At which pressure does the band gap of BN (P6_3/mmc) reach 3.18 eV, within 0.02 eV? We answer this with calculations using non-SCC DFTB+LJ in DFTB+ 25.1. Keep in mind that the structures were first relaxed with r2SCAN+rVV10, and only then were the values calculated with another method. For this question, the runs are limited to 0, 1, 2 and 3 GPa. Other settings cannot be computed here.

For a start, we try 0 GPa, which gives 3.40 eV.

Here is what we know so far: the first run used the end of the range, and its value is too high. The remaining settings all lie on one side of it. Trying 1 GPa next, we get 3.31 eV.

The linear estimate from the last two runs is about 2.4 GPa. The closest setting we can use is 2 GPa, which gives 3.23 eV.

Following a straight line through the last two runs, the target should be at about 2.6 GPa. So we try 3 GPa, the nearest available setting, and get 3.15 eV.

So the search ends without a match. The target, 3.18 eV, lies between the results of the neighbouring settings 2 GPa and 3 GPa, and neither is close enough. Of the two, 3 GPa comes closest with 3.15 eV. If we join the two results with a straight line, it crosses the target at about 2.6 GPa.

Here are all the runs from this walkthrough, shown in the order we ran them.

| pressure (GPa) | band gap (eV) |
|---|---|
| 0 | 3.40 |
| 1 | 3.31 |
| 2 | 3.23 |
| 3 | 3.15 |